We want a lattice parameter a of 5.701 Å for Sn3As4 (P-43m), within 0.006 Å. The setting to change is the pressure. All runs are r2SCAN calculations in VASP. Only a fixed set of settings can be used. These are 0, 1, 2 and 3 GPa.

The first run, at 0 GPa, gives 5.818 Å. From physics we know that pressure usually shortens the lattice parameters. The current value is too high, so we move to 1 GPa. The result is 5.774 Å. A straight line through the last two runs reaches the target at about 2.7 GPa. The nearest available setting is 3 GPa. It gives 5.699 Å. That is within the tolerance, so the search stops here.